Finding the thickness of a film with (110) faces that gives LaAu (CsCl type) the wanted density of states near the Fermi level

We look for the thickness of a film with (110) faces that brings the density of states near the Fermi level of LaAu (CsCl type) to 0.917 states/eV per atom, to within 0.010 states/eV per atom, calculating with PBEsol in Quantum ESPRESSO. The settings available for the runs were 5.3, 10.5, 15.8 and 21 Å, and no others.

At 5.3 Å, the first calculation gives 1.161 states/eV per atom.
Our first run used the outermost setting there is, and the value it gave is too high. That leaves just one side to explore, so we move on to 10.5 Å, which yields 0.971 states/eV per atom.
That moved in the right direction, though not far enough. The next run is further on, at 15.8 Å, with 0.958 states/eV per atom.
The step helped but fell short, so we push on to 21 Å. The result is 0.919 states/eV per atom.
Since the result now agrees with the target within the tolerance, no further runs are needed.